We want the strain along [0001] under uniaxial stress at which Sb (R-3m) has a uniaxial stress of −0.73 GPa, give or take 0.06 GPa. The runs below use PBE in CP2K. The settings available are -2.4, -1.2, +1.2 and +2.4 %. No other values can be run.

At +1.2 % the result is 0.29 GPa. The value so far is too high. Since more stretching needs more tensile stress, the next setting to try is −1.2 %, and that gives −0.34 GPa. From the last two results, a straight line hits the target at roughly −2.7 %. The nearest setting, −2.4 %, gives −0.72 GPa. That meets the target within the tolerance, and the search ends here.